# Target mean nearest-neighbour distance among crystals of space group Cm

Using SevenNet-0+D3(BJ) in SevenNet 0.13.0, we look through 11 crystals of space group Cm one by one for a mean nearest-neighbour distance of 1.986 Å, within 0.020 Å. The table below gives the mean atomic mass of each candidate, which is already known.

| candidate | mean atomic mass (u) |
|---|---|
| W4Te3Se5 | 126 |
| Y3Ga2In3N8 | 54 |
| ZrTa2HgO8 | 65 |
| Al4SbAs3 | 57 |
| AlGa3O6 | 33 |
| AlGaSbAs | 73 |
| Zn3CdO4 | 47 |
| Al2In4AsPN4 | 56 |
| Mg3ZnCd2Se6 | 70 |
| Mg2Zn3CdO6 | 38 |
| AlGa3Sb4 | 90 |

The choice is guided by earlier results for crystals of space group Cm, in which candidates with a higher mean atomic mass mostly have a larger mean nearest-neighbour distance.

The first candidate is Al2In4AsPN4, and its mean nearest-neighbour distance comes out as 2.089 Å. The result is too high. Choosing a lower mean atomic mass, we take Zn3CdO4, whose mean atomic mass is 47 u, and get 2.013 Å. The last two results, taken on a straight line, reach the target at a mean atomic mass of approximately 44 u. The candidate closest to this value is Mg2Zn3CdO6 (38 u), for which the result is 1.997 Å. That makes this the crystal we were after, and the search is complete.